# Searching crystals that contain strontium for a chosen band gap

Which of 9 crystals that contain strontium has a band gap of 1.5 eV, within 0.1 eV? To find out, we calculate the band gap with MS-PBEl in VASP 6.6.1, one candidate at a time. The volume per atom of every candidate is known from previous calculations. Here they are:

```
candidate   structure  volume per atom (Å³)
BaSrLi2Bi2      P-3m1                 31.93
Sr2CuAuO4        C2/m                 15.62
Sr2AgAuO4        C2/m                 16.20
NaSr2AuO4      P4/mmm                 15.28
SrMoTeO6         P312                 15.35
SrReTeO6         P312                 15.33
SrBi2O6         P-31m                 16.75
Sr2LiAuO4      P4/mmm                 14.35
SrMnTeO6         P312                 13.91
```

Earlier results for crystals that contain strontium offer a useful guide: those with a larger volume per atom mostly have a smaller band gap. The first candidate is BaSrLi2Bi2, with a band gap of 0.7 eV. Since the value falls short, we look for a smaller volume per atom and choose SrBi2O6, with 16.75 Å³. Its result is 1.5 eV. This is the crystal we were looking for.